### Screening crystals with the cubic perovskite structure for a given band gap

Question: which of 13 crystals with the cubic perovskite structure reaches a band gap of 2.14 eV, within 0.20 eV? Candidates are taken one by one and calculated with HSE06@PBE in GPAW 26.7.0. Structural relaxation was done first, with r2SCAN, and the calculations here were run on the resulting structures.

The mean atomic mass of each candidate is already known and is listed below.

| candidate | mean atomic mass (u) |
|---|---|
| LiNbO3 | 30 |
| HfPbO3 | 87 |
| KPbCl3 | 71 |
| KZnF3 | 32 |
| KCaF3 | 27 |
| NaNbO3 | 33 |
| CaTlBr3 | 97 |
| RbPbBr3 | 106 |
| CsSnI3 | 126 |
| NaMgF3 | 21 |
| CsSrCl3 | 65 |
| CaHfO3 | 53 |
| KNbO3 | 36 |

The choice is guided by a trend seen earlier for crystals with the cubic perovskite structure. Those with a higher mean atomic mass mostly show a smaller band gap. The first candidate is NaMgF3, with a band gap of 8.31 eV. Too high, so a higher mean atomic mass is wanted next. RbPbBr3, with 106 u, gives 2.12 eV. So this crystal meets the target 2.14 eV, and no further candidates need to be checked.